Target: a density of 6.119 g/cm³ for IrMoO5 (Amm2), within 0.020 g/cm³. Setting varied: biaxial strain in the (001) plane. Method: MACE-MPA-0 in MACE 0.3.16. Values are available at 0, +1.5, +3 and +4.5 %. Other settings have no entries.

Run 1 is at 0 %. The result is 6.412 g/cm³. The last value was too high. It is known that stretching a crystal usually lowers its density. The next run therefore uses +3 %, and the result is 6.119 g/cm³. The target is met within the tolerance. The search ends after two runs.